Fe2Ni3Pt3 (Cmmm): choosing the strain along [010] under uniaxial stress to reach a given uniaxial stress

The question here is at which strain along [010] under uniaxial stress the uniaxial stress of Fe2Ni3Pt3 (Cmmm) reaches 5.91 GPa, within 0.60 GPa. I answered it with PBE calculations in VASP 6.6.1. Only a fixed set of settings could be run, namely -3, -1.5, +1.5 and +3 %.

The first run, at -1.5 %, gave -2.75 GPa. It is known that more stretching needs more tensile stress. Because the current value was too low, this pointed to +3 % as the next setting, and the run there gave 5.64 GPa. With this value inside the tolerance, I ended the search, having made two runs.